We search 8 crystals with the rock-salt structure for one with a transverse speed of sound of 3.394 km/s to within 0.200 km/s. Candidates are calculated one after another using PET-OMat-S+D3(BJ) in UPET.

The mean nearest-neighbour distance of each candidate is known from earlier calculations and is listed in the following table.

| candidate | mean nearest-neighbour distance (Å) |
|---|---|
| BaTe | 3.4975 |
| MgSe | 2.7123 |
| AlN | 2.0137 |
| BaSe | 3.3043 |
| ScN | 2.2388 |
| BaO | 2.7849 |
| BaS | 3.1945 |
| CsF | 3.0244 |

For crystals with the rock-salt structure, earlier results indicate that the transverse speed of sound is mostly lower when the mean nearest-neighbour distance is larger. The search makes use of this.

Starting with AlN, we obtain a transverse speed of sound of 7.151 km/s. The value exceeds the target, so we turn to a larger mean nearest-neighbour distance and calculate CsF (3.0244 Å), which yields 1.527 km/s. From the last two results, a linear estimate suggests a mean nearest-neighbour distance of about 2.6889 Å. We therefore calculate MgSe, whose mean nearest-neighbour distance of 2.7123 Å is the closest left, and obtain 3.289 km/s. This crystal matches the target of 3.394 km/s within the tolerance and is the one that was looked for.